Among 12 crystals of two elements, a crystal with a Young's modulus of 258.26 GPa within 9.00 GPa is sought. The Young's modulus is calculated for one candidate at a time, with MACE-MPA-0 in MACE. The volume per atom of each candidate is known from earlier calculations and is listed below.

```
candidate  structure  volume per atom (Å³)
Co4B3           C2/c                  8.28
AlW2        P4_2/mnm                 15.29
Al7Ag           Pmmm                 16.58
ZrO2        P4_2/mnm                 13.33
La3Lu           Imm2                 35.05
Re3Mo           Pmm2                 15.37
Al7Rh           Pmmm                 15.50
FePd3         I4/mmm                 14.74
GaRu       CsCl type                 14.02
Si3Pb          P-4m2                 25.11
Co3Pd           Cmmm                 12.22
AlW7            Cmmm                 15.82
```

A trend is known from earlier results for crystals of two elements: a larger volume per atom mostly goes with a lower Young's modulus. It is applied here to guide the choice.

Calculation of the first candidate, Al7Ag, yields 65.12 GPa.

With the result too low, Co3Pd is calculated next, as its volume per atom of 12.22 Å³ is smaller. The value obtained is 256.63 GPa.

This result is close enough to 258.26 GPa, and the crystal is taken as the one sought. In total, two runs were made.